Screening crystals that contain oxygen for band gap

The task is to find a crystal with a band gap of 2.14 eV, within 0.20 eV, among 12 crystals that contain oxygen. The band gap of each candidate is computed separately with PBE+D3(BJ) in GPAW. The candidates and their known mean atomic masses:

| candidate | mean atomic mass (u) |
|---|---|
| NaAlSeO (Pmm2) | 36.2 |
| Mg2H2O3 (P-3m1) | 14.1 |
| NaNbSb2O6 (P4mm) | 45.5 |
| IrWO4 (P-6m2) | 73.3 |
| Ta2Mo2O11 (R-3m) | 48.7 |
| NbSbO4 (Pmn2_1) | 46.4 |
| V2O5 (Cmcm) | 26.0 |
| ReSnTeO8 (P3m1) | 51.0 |
| TaNbMo2O11 (R3m) | 42.8 |
| AlGaCO (P3m1) | 31.2 |
| ZnSiO3 (C2/m) | 28.3 |
| AlHO2 (Pmn2_1) | 15.0 |

For crystals that contain oxygen, earlier results indicate that the band gap is mostly smaller where the mean atomic mass is higher. The choice of candidates follows this trend. Start with AlGaCO. The result is 0.00 eV. This is too low, so a crystal with a lower mean atomic mass is tried next: Mg2H2O3, whose mean atomic mass is 14.1 u. It gives 4.13 eV. Drawing a straight line through the last two points gives a target mean atomic mass of about 22.3 u. The candidate closest to this is V2O5, with 26.0 u. It yields 2.09 eV. The condition is satisfied, and the search is complete after three runs.